### Dependence of the in-plane stress of KTaO3 (cubic perovskite) on biaxial strain in the (110) plane

Target: an in-plane stress of -6.404 GPa ± 1.000 GPa for KTaO3 (cubic perovskite). Parameter varied: biaxial strain in the (110) plane. Method: r2SCAN, VASP. Calculations can be carried out at the following settings only: -2, -1, +1 and +2 %.

The first run is made at -1 % and gives -4.409 GPa. The current result is too high. It is known that more stretching needs more tensile stress, so the search moves to -2 %, where the value is -9.202 GPa. At this point the search stops without success. The results for the adjacent settings -2 % and -1 % lie on either side of the target of -6.404 GPa, but neither is within the tolerance. Setting -1 % is the closer, with -4.409 GPa. Drawing a straight line between the two results gives about -1.4 % for the target.